A crystal with a chosen effective electron mass from among crystals that contain hafnium

Which of 10 crystals that contain hafnium has an effective electron mass of 0.68 mₑ, within 0.10 mₑ? Calculations with PBEsol in Quantum ESPRESSO 7.5 answer this, one candidate at a time. All structures had first been relaxed with PBE, and the present calculations were carried out on these relaxed structures. As a starting point, the following table lists the minimum direct gap for each candidate, as known from earlier calculations.

| candidate | minimum direct gap (eV) |
|---|---|
| HfWO5 (Pmn2_1) | 1.0 |
| HfTiSi2O8 (I-4m2) | 2.6 |
| Zr2HfSiO8 (I-4) | 4.1 |
| Mg4HfN4 (P-43m) | 2.6 |
| HfO2 (P2_1/c) | 4.1 |
| Hf2SiPbO8 (I-4m2) | 2.0 |
| Zr3HfS8 (P-42m) | 0.9 |
| BaHfAl2O6 (Imm2) | 3.9 |
| HfO2 (P4_2/nmc) | 4.8 |
| Hf3Si3N8 (P-6) | 2.2 |

Earlier results for crystals that contain hafnium show that those with a larger minimum direct gap mostly have a larger effective electron mass as well, and this guides the choice among the candidates.

We begin with Zr3HfS8, for which the calculation gives 0.43 mₑ. As the last result is too low, we move to HfWO5, whose minimum direct gap is larger at 1.0 eV, and obtain 0.74 mₑ. With this value inside the tolerance, the crystal in question has been found.